We look for the biaxial strain in the (0001) plane at which LiNbO3 (R-3c) has an in-plane stress of 2.6 GPa, within 0.3 GPa. The runs use PET-MAD-S 1.6 in UPET 0.3.1. We can only run the calculations at -1, -0.5, +0.5 and +1 %.

First run: +0.5 %, giving 1.3 GPa. The value so far is too low. Since more stretching needs more tensile stress, the next setting is +1 %. It gives 2.6 GPa. The result meets the tolerance. We stop here.